The biaxial strain in the (0001) plane at which Zn3HgTe2S2 (P3m1) reaches a given mean nearest-neighbour distance

The task here is to find the biaxial strain in the (0001) plane at which the mean nearest-neighbour distance of Zn3HgTe2S2 (P3m1) comes to 2.4697 Å, within 0.0010 Å. We answer it by calculation with PET-MAD-S 1.6 in UPET. For this question the available settings are -3, -2, -1 and 0 %, and the answer must be drawn from among them.

We begin at -2 % and obtain 2.4502 Å. The value so far is too low. Since stretching a crystal usually moves its atoms apart, the next setting lies on the side that corrects this, and it is 0 %. It gives 2.4703 Å. With this result inside the tolerance, the search is complete. It took two runs.